Which of 9 crystals that contain cadmium has a formation energy of -1.340 eV/atom, within 0.070 eV/atom? We calculate the formation energy with MACE-MPA-0 in MACE 0.3.16, one candidate at a time. We start from the volume per atom of each candidate, which earlier calculations provide. The values are collected below.

```json
[
  {"candidate": "Zn2Be3CdTe3Se3", "structure": "P31m", "volume per atom (Å³)": 24.265},
  {"candidate": "Cd4Te3Se", "structure": "P4/mmm", "volume per atom (Å³)": 27.774},
  {"candidate": "CdCuSn2O6", "structure": "R3", "volume per atom (Å³)": 12.623},
  {"candidate": "CdSnS2", "structure": "R-3m", "volume per atom (Å³)": 22.948},
  {"candidate": "ZrCdCu2", "structure": "Heusler", "volume per atom (Å³)": 16.580},
  {"candidate": "Mg2ZnCdO4", "structure": "Pmm2", "volume per atom (Å³)": 10.850},
  {"candidate": "CdSi2", "structure": "R-3m", "volume per atom (Å³)": 20.603},
  {"candidate": "Zn2CdO3", "structure": "Cm", "volume per atom (Å³)": 13.797},
  {"candidate": "Mg3ZnCd2O6", "structure": "C2/m", "volume per atom (Å³)": 11.088}
]
```

We pick candidates with one trend in mind. In earlier results for crystals that contain cadmium, a larger volume per atom mostly came with a higher formation energy. For CdSi2, our first candidate, the calculation gives 0.280 eV/atom. That is too high, so the next candidate should have a smaller volume per atom: Mg2ZnCdO4, with 10.850 Å³. It gives -2.003 eV/atom. Drawing a straight line through the last two points, we expect the target at a volume per atom of about 13.682 Å³. We pick Zn2CdO3, whose volume per atom of 13.797 Å³ is nearest, and get -1.405 eV/atom. That meets the target of -1.340 eV/atom within the tolerance, so this is the crystal we wanted.